The pressure at which Zn3Cd2Te4Se (R3m) reaches a target lattice parameter c

Using r2SCAN in VASP, we determine the pressure at which Zn3Cd2Te4Se (R3m) attains a lattice parameter c of 53.61 Å, to within 0.03 Å. We compute this quantity only at 0, 0.5, 1, 1.5 and 2 GPa.

Starting at 0 GPa, we obtain a value of 53.93 Å. The value so far is too high. Since pressure usually shortens the lattice parameters, the next run uses 1 GPa, which gives 53.61 Å. With this value inside the tolerance around the target of 53.61 Å, the search concludes.